The question is which of 8 crystals that contain boron has a mean nearest-neighbour distance of 2.32 Å, within 0.02 Å. The mean nearest-neighbour distance is calculated for one candidate at a time, with SCAN in VASP 6.6.1. The following table gives one known value per candidate, the mean atomic mass.

| candidate | mean atomic mass (u) |
|---|---|
| Al2BAsP2 (I-4m2) | 34 |
| B6O (R-3m) | 12 |
| Re2B (I4/mcm) | 128 |
| BP (wurtzite) | 21 |
| AlBP2 (R3m) | 25 |
| Al2BN3 (P3m1) | 18 |
| ZrAlAg2BO6 (R3m) | 40 |
| RbZn2BO3F2 (R32) | 35 |

Earlier results for crystals that contain boron help here. In them, mean atomic mass and mean nearest-neighbour distance mostly increase together. The choice of candidate follows from this. First, AlBP2 is calculated. Its mean nearest-neighbour distance is 2.08 Å. The value is too low. We therefore choose a crystal with a higher mean atomic mass. That crystal is ZrAlAg2BO6, with 40 u. It gives 1.78 Å. With ZrAlAg2BO6, the value moved the wrong way. The rule of thumb does not hold here. The mean atomic mass alone does not decide the result. We continue. Since the result is too low, the next candidate has a higher mean atomic mass. It is Re2B, whose mean atomic mass is 128 u. The calculation gives 2.31 Å. The result lies within the tolerance. So this is the crystal sought.